### Search for a target band gap among crystals that contain barium

Which of 8 crystals that contain barium has a band gap of 3.6 eV, within 0.1 eV? Candidates are calculated one at a time with WC in SIESTA. The crystal structures had been relaxed with LDA before these calculations. For all candidates the mean atomic mass is known in advance. The values are:

```
candidate               mean atomic mass (u)
Ba2CaZr4PbO12 (I4/mmm)                    54
BaPbH4 (P-6m2)                            58
KBaTi2O6 (P4/mmm)                         37
BaZr2PbO6 (P4/mmm)                        62
BaSrRu2O6 (Imm2)                          52
BaSrHf2O6 (Amm2)                          68
BaCaZr2O6 (P4/mmm)                        46
BaSrZr2O6 (P4/mmm)                        50
```

The choice was guided by earlier results for crystals that contain barium, in which a higher mean atomic mass mostly comes with a larger band gap. The first candidate is BaZr2PbO6, with a band gap of 3.4 eV. The result is too low, so a crystal with a higher mean atomic mass is chosen next: BaSrHf2O6, with 68 u. It gives 3.6 eV. The result matches the target of 3.6 eV, so this is the crystal sought. The search took two runs.